The task is to find the strain along [1-100] under uniaxial stress at which SiC (wurtzite) has a mean nearest-neighbour distance of 1.8959 Å, to within 0.0010 Å. The calculations use PBEsol+D3 in SIESTA. Only -1.2, 0, +1.2 and +2.4 % can be chosen as settings for a run.

We begin with 0 %, which gives 1.8868 Å. So far the result is too low. We know that stretching a crystal usually moves its atoms apart, and this tells us which side to move to. The next setting is +1.2 %, and it gives 1.8909 Å. Drawing a straight line through the last two points, we expect the target at about +2.7 %. At +2.4 %, the nearest setting we can use, the result is 1.8953 Å. The target is met at +2.4 %, where the result is 1.8953 Å. In all we needed three runs.